In this section I try to find which of 14 crystals of space group P3m1 has an elastic constant C13 of 206.14 GPa to within 7.00 GPa, calculating the elastic constant C13 of one candidate after another with PET-OMAD-S in UPET 0.3.1.

The following table summarises the formation energy of each candidate as known from earlier calculations.

| candidate | formation energy (eV/atom) |
|---|---|
| CdHg3Se2S2 | -0.284 |
| HfTaWC3 | -0.561 |
| Cd8TeSe3S4 | -0.558 |
| AlB2AsP2 | -0.147 |
| Al2GaP3 | -0.512 |
| Si3GeSn2 | 0.156 |
| Al2InSb3 | -0.092 |
| TaV5CN5 | -1.082 |
| ZrNbCN | -1.195 |
| MgCd2S3 | -0.894 |
| Ga3InSb3As | -0.109 |
| Al2GaIn3N6 | -0.498 |
| Cd2SeS | -0.592 |
| ZrNb2CN2 | -1.209 |

Earlier results for crystals of space group P3m1 show that those with a higher formation energy mostly have a lower elastic constant C13, and this trend was used to guide the choice of candidates.

The search begins with ZrNbCN, for which the calculation gives 128.51 GPa. As this is too low, a crystal with a lower formation energy was needed, so ZrNb2CN2 (formation energy of -1.209 eV/atom) came next and gave 208.99 GPa. That is within the tolerance, which identifies this crystal as the one being searched for.